# Finding the biaxial strain in the (001) plane that gives TiNbAl2Ru4 (P4/mmm) a desired strain normal to the plane

Calculations with PBEsol in VASP 6.6.1 are used to determine the biaxial strain in the (001) plane at which TiNbAl2Ru4 (P4/mmm) reaches a strain normal to the plane of -0.7 %, allowing a deviation of 0.2 %. Calculations are available only at -2, -1, +1 and +2 %, so the answer can be given only in terms of these settings.

At +2 %, the initial run produces -1.5 %.

The value obtained so far is too low, and since a crystal that is stretched in a plane usually gets thinner across it, the next run was placed at -1 %, which gave 0.9 %.

A linear estimate from the two latest runs gives about +1.0 % for the target, and the nearest available setting, +1 %, produces -0.8 %.

No further calculation is required, as this result already lies within the tolerance.